This section seeks the biaxial strain in its plane at which BiSb3S6 (single layer) attains an ionisation energy of 5.95 eV, to within 0.01 eV, using LDA as implemented in VASP. Calculations are available only at -0.8, 0, +0.8 and +1.6 %, so the answer can be given only in terms of these settings.

The first run, at 0 %, gives 5.98 eV. The value lies above the target, but one run alone cannot show which way to go, and a second run at +0.8 % therefore follows. It gives 6.01 eV.

Drawing a straight line through the two most recent runs places the target at roughly -0.80 %, so the next run is made at the nearest available setting, -0.8 %, and gives 5.95 eV. With this value inside the tolerance, the search is complete, having taken three runs in total.